### Searching among crystals of space group I4/mmm for a target density

Which of the 11 crystals of space group I4/mmm reaches a density of 4.3 g/cm³, within 0.2 g/cm³? The candidates are calculated in turn with r2SCAN, using the unnamed plane-wave code.

The candidates and their known mean atomic mass are as follows.

\begin{tabular}{lr}
\hline
candidate & mean atomic mass (u) \\
\hline
TiAl3 & 32.2 \\
Fe & 55.8 \\
Na2PdH4 & 22.3 \\
TiH2 & 16.6 \\
Ti3C & 38.9 \\
Be & 9.0 \\
WGe2H4 & 47.6 \\
AlO3 & 18.7 \\
GaSi2 & 42.0 \\
Br & 79.9 \\
CsH & 67.0 \\
\hline
\end{tabular}

Earlier results for crystals of space group I4/mmm show that those with a higher mean atomic mass mostly have a higher density. This guides the choice of the next candidate.

The search opens with CsH. Its density is 3.4 g/cm³. Too low. We move to a higher mean atomic mass and take Br, whose mean atomic mass is 79.9 u. The result is 4.4 g/cm³. Since this is within the tolerance, this crystal is the one that was looked for.